The aim is to find, among 11 crystals that contain copper, a crystal whose band gap is 0.450 eV to within 0.080 eV. Candidates are calculated one after another using WC in GPAW 26.7.0. Prior to these calculations, all structures were relaxed using PBEsol. Each candidate is listed below together with its known mean atomic mass.

```
candidate	mean atomic mass (u)
Cs3Zr3Cu2AuN6 (C222)	72
Cu3Pd (Cu3Au type)	74
Ni4CuAgSn2 (R3m)	80
CsZrCuN2 (P-4m2)	63
AlGaCu2Se4 (I-4)	67
Co2CuAg3 (P2/m)	84
TaAlCu (Cmmm)	90
CuScO2 (P6_3/mmc)	35
InCu3O2 (R-3m)	56
AlCuO2 (R-3m)	31
LiCuBrCl (P3m1)	46
```

Earlier results for crystals that contain copper show that those with a higher mean atomic mass mostly have a smaller band gap. This relation guides the choice of the next candidate.

Ni4CuAgSn2 is calculated first. Its band gap is 0.000 eV.

Since the value falls short of the target, the next candidate has a lower mean atomic mass. This is AlGaCu2Se4 (67 u), which yields 0.493 eV.

This crystal therefore meets the requirement, and the search concludes after two runs.